### Finding the biaxial strain in the (0001) plane at which Ge2SbAsTe5 (P3m1) reaches a given volume per atom

Consider Ge2SbAsTe5 (P3m1). Calculations with rev-vdW-DF2 in VASP 6.6.1 are used to find the biaxial strain in the (0001) plane at which its volume per atom equals 28.93 Å³, to within 0.04 Å³. Only the settings -1.5, -0.75, 0, +0.75 and +1.5 % are open to calculation, so the search proceeds over this list alone.

Starting at 0 %, we find 28.84 Å³.

At this stage the value is too low. It is known that stretching a crystal usually gives it more volume, and so the setting +0.75 % should bring the value closer to the target. The run gives 29.05 Å³.

The settings 0 % and +0.75 % are neighbours among those available, and the target of 28.93 Å³ lies between their results, yet neither result falls within the tolerance. The closer of the two is 0 %, with 28.84 Å³. A straight line drawn between the two results would reach the target at about +0.32 %.